### Screening crystals of space group P3m1 that contain nitrogen for a given density of states near the Fermi level

This section searches 10 crystals of space group P3m1 that contain nitrogen for a density of states near the Fermi level of 0.373 states/eV per atom, with a tolerance of 0.010 states/eV per atom. The density of states near the Fermi level of each candidate is computed in turn with VASP at the rSCAN level. Earlier calculations provide the mean nearest-neighbour distance for all candidates, as listed below.

```
candidate  mean nearest-neighbour distance (Å)
NbRuCN                                    2.09
NbCrCN                                    2.10
AlMoN2                                    1.90
NbWCN                                     2.20
NbMoCN                                    2.20
NbCr2MoN4                                 2.08
AlWN2                                     1.89
ZrHfCN                                    2.32
HfMoCN                                    2.21
HfWCN                                     2.21
```

The choice was guided by earlier results for crystals of space group P3m1 that contain nitrogen, in which a larger mean nearest-neighbour distance mostly comes with a lower density of states near the Fermi level.

The first candidate is AlWN2, with a density of states near the Fermi level of 0.653 states/eV per atom.

The result is too high, so a crystal with a larger mean nearest-neighbour distance is chosen next: NbRuCN, with 2.09 Å. It gives 0.599 states/eV per atom.

The value is above the target, and ZrHfCN, with a larger mean nearest-neighbour distance of 2.32 Å, is tried next. It gives 0.364 states/eV per atom.

This crystal is therefore the one that was looked for.